### The density of HfSe2 (CdI2 type) as a function of biaxial strain in the (0001) plane

For HfSe2 (CdI2 type), which biaxial strain in the (0001) plane brings the density to 8.241 g/cm³, give or take 0.020 g/cm³? We find out by running LDA in SIESTA. Only the settings -3, -2, -1 and 0 % can actually be computed here.

The first run, at 0 %, gives 8.112 g/cm³. So far the result is too low. We know that stretching a crystal usually lowers its density. That points us to -2 %, and this run gives 8.363 g/cm³.

Going by a straight line through the two latest runs, the target sits at about -1.0 %. We run at -1 % and obtain 8.237 g/cm³. That is within the tolerance, so the search ends here after three runs.